The question addressed here is at which biaxial strain in the (001) plane the mean nearest-neighbour distance of Hf2NiRu (P4/mmm) reaches 2.760 Å, within 0.001 Å, and it is answered by PBEsol calculations in Quantum ESPRESSO. Calculations are available only at -1, 0, +1 and +2 %, so the answer can be given only in terms of these settings.

The search begins at 0 %, where the calculation yields 2.743 Å. The value obtained so far is too low, and since stretching a crystal usually moves its atoms apart, the next run was placed at +2 %, which gave 2.760 Å. No further calculation is required, as this result already lies within the tolerance.